**Thickness of a film with (11-20) faces required for a given band gap of HgSe (wurtzite)**

The target is a band gap of 0.48 eV ± 0.05 eV for HgSe (wurtzite). The thickness of a film with (11-20) faces is varied, and each setting is evaluated with LDA in PySCF. The geometries were taken from an earlier relaxation with PBEsol. Runs can be carried out at 4.3, 6.5, 8.7 and 10.9 Å and at no other settings.

The search was started at 8.7 Å, where a value of 0.77 eV was obtained. The value exceeds the target, and with a single point the direction of change is unknown. A second calculation at 6.5 Å gave 1.06 eV. The last step went the wrong way, so the next run was placed on the other side, at 10.9 Å. It gave 0.50 eV. With this result inside the tolerance, the search was concluded after three runs.